The question for this entry: at which biaxial strain in the (110) plane does the density of CsBr (CsCl type) reach 4.507 g/cm³, within 0.010 g/cm³? We answer it with PET-OMAD-S calculations in UPET 0.3.1. Calculations can be done at -2.4, -1.2, 0, +1.2 and +2.4 %, and at no other setting.

A first calculation at 0 % yields 4.643 g/cm³. Our last value was too high, and since stretching a crystal usually lowers its density, we know where to look next. The run at +1.2 % gives 4.572 g/cm³. Drawing a straight line through the last two points puts the target near +2.3 %. So we go to +2.4 %, which gives 4.502 g/cm³. The result lies within the tolerance, and we stop the search at this point.